Among 10 films with (010) faces that contain oxygen, the search is for a crystal with an electron affinity of 3.6 eV, allowing 0.1 eV. Each candidate's electron affinity is computed in turn with r2SCAN in VASP 6.6.1.

For each candidate, the band gap is already known from previous calculations:

```json
[
  {"candidate": "Al2SiGeO7(010)", "crystal structure": "Cm", "film": "3.9 Å", "band gap (eV)": 1.8},
  {"candidate": "Li2TiO3(010)", "crystal structure": "C2/c", "film": "8.6 Å", "band gap (eV)": 2.6},
  {"candidate": "NaMoO3F(010)", "crystal structure": "P2_1/m", "film": "3.7 Å", "band gap (eV)": 4.2},
  {"candidate": "ScOF(010)", "crystal structure": "P2_1/c", "film": "7.7 Å", "band gap (eV)": 3.1},
  {"candidate": "Na2HfZnO4(010)", "crystal structure": "C2/m", "film": "6.3 Å", "band gap (eV)": 2.8},
  {"candidate": "LiHC2O2(010)", "crystal structure": "P-1", "film": "4.7 Å", "band gap (eV)": 3.2},
  {"candidate": "Sc2HfGeO7(010)", "crystal structure": "Cm", "film": "8.8 Å", "band gap (eV)": 4.5},
  {"candidate": "In2O3(010)", "crystal structure": "Pbcn", "film": "11.1 Å", "band gap (eV)": 0.7},
  {"candidate": "NbAlO4(010)", "crystal structure": "Pbcn", "film": "16.9 Å", "band gap (eV)": 3.1},
  {"candidate": "V2Mn2O7(010)", "crystal structure": "C2/m", "film": "12.8 Å", "band gap (eV)": 0.7}
]
```

The choice of candidates is guided by a trend seen in earlier results for films with (010) faces that contain oxygen, in which a larger band gap is mostly accompanied by a smaller electron affinity.

Beginning with Al2SiGeO7(010), the electron affinity is found to be 4.2 eV. With the value above the target, Na2HfZnO4(010) is chosen for its larger band gap of 2.8 eV. Its result is 2.3 eV. The result falls short of the target, and the search turns to a smaller band gap. The choice is Li2TiO3(010), at 2.6 eV, which yields 4.1 eV. No crystal emerged from this search. According to the results and the rule that steered it, the crystal in question ought to have a band gap of between 2.6 eV and 2.8 eV, but none of the candidates still untried lies there. The nearest value, 4.1 eV, belonged to Li2TiO3(010).